The aim is an in-plane stress of -0.9 GPa for ZnS (zinc blende), with a tolerance of 0.2 GPa. The required biaxial strain in the (111) plane is located by a series of LDA calculations in CP2K 2026.2. The settings considered here are restricted to -1, -0.5, +0.5 and +1 %.

An initial run is made at +1 % and results in 1.7 GPa. It is known that more stretching needs more tensile stress. With the current value too high, the calculation was therefore repeated at -0.5 %, which yielded -0.9 GPa. The target is thus reached within the tolerance, and the search was completed after two runs.